Objective: find the share of Ga replaced by Al at which the lattice parameter a of Ga3As2P (P3m1) reaches 3.9569 Å within 0.0006 Å. Each run is a PET-MAD-S 1.6 calculation in UPET 0.3.1. Runs are available only at the following settings: 0, 33.3, 66.7, 77.8 and 100 %.

Starting at 77.8 %, the result is 3.9652 Å. The value is too high, and the direction of change is not yet known. A second run at 100 % gives 3.9678 Å. From a linear estimate the target lies at about 7 %. At 0 %, the nearest available setting, the value is 3.9566 Å. This is within the tolerance, and the search ends.